Minimum optical phonon frequency across crystals of four elements

I used PET-OMAD-S in UPET to find which of 8 crystals of four elements reaches a minimum optical phonon frequency of 100 cm⁻¹. The tolerance was 5 cm⁻¹, and each run covered one candidate. The bulk modulus of every candidate is already known from earlier calculations. I have listed them below.

```
candidate           bulk modulus (GPa)
Zr2HfTiN4 (P2/m)                 247.1
GaIn2BAs4 (I-4)                   69.1
In3CuSb2S2 (P-4m2)                52.8
BeHg4Te4Se (R3m)                  44.5
SnPb3Te2Se2 (C2/m)                44.0
Li6MoSiO8 (Pm)                    63.4
CsKMgSe2 (P-4m2)                  26.5
ZrSiGeC (R3m)                    110.0
```

I went by a trend seen in earlier results for crystals of four elements. Those with a higher bulk modulus mostly have a higher minimum optical phonon frequency. The search began with BeHg4Te4Se. That gives 14 cm⁻¹. The result is below the target. I moved to a crystal with a higher bulk modulus, Zr2HfTiN4 with 247.1 GPa. It comes out at 137 cm⁻¹. The result is above the target. I moved to a crystal with a lower bulk modulus, ZrSiGeC with 110.0 GPa. It comes out at 75 cm⁻¹. The short answer is that the search found nothing. In total it took three runs. Based on what we computed and on the search rule, the bulk modulus we need lies between 110.0 GPa and 247.1 GPa. I went through the candidates we had not tried yet. None of them has a bulk modulus in that range. The best we got was 75 cm⁻¹, for ZrSiGeC.